# Identification of a crystal with a given longitudinal speed of sound from among crystals that contain magnesium

From 8 crystals that contain magnesium, a crystal is to be identified whose longitudinal speed of sound is 6.3 km/s, within 0.1 km/s. The longitudinal speed of sound is obtained one candidate at a time from rigid-ion Morse calculations in LAMMPS 22 Jul 2025.

For each candidate, the volume per atom has already been calculated. The values are as follows.

```
candidate  structure  volume per atom (Å³)
SrMgO2        P4/mmm                  14.0
Mg4ZnO5         Immm                   9.4
MgAl4CoO8      F-43m                   9.4
CaMgCr4O8      F-43m                  11.4
Sr3MgO4       P4/mmm                  15.5
MgZnAl4O8      F-43m                   9.4
Mg4ZnO5         I4/m                   9.4
MgCoO2          R-3m                   9.5
```

Among crystals that contain magnesium, the longitudinal speed of sound has in earlier results mostly fallen as the volume per atom rises, and the search is guided accordingly.

Starting with MgZnAl4O8, the calculated longitudinal speed of sound is 8.9 km/s.

The result lies above the target. The next choice is therefore SrMgO2, whose volume per atom of 14.0 Å³ is larger. Its result is 6.3 km/s.

This crystal therefore satisfies the condition, and the search ends after two runs.